The goal is a volume per atom of 20.03 Å³ for GaAlP2 (P3m1), within 0.02 Å³. We vary the pressure and calculate each setting with PBEsol in Quantum ESPRESSO 7.5. The workflow accepts only 0, 0.5, 1 and 2 GPa as settings, so the answer has to come from this list.

Our first run uses 0 GPa and returns 20.25 Å³.

The current value is too high. Physics tells us that pressure lowers the volume per atom. On that basis we pick 1 GPa next and get 20.02 Å³.

With this result inside the tolerance, the search is complete.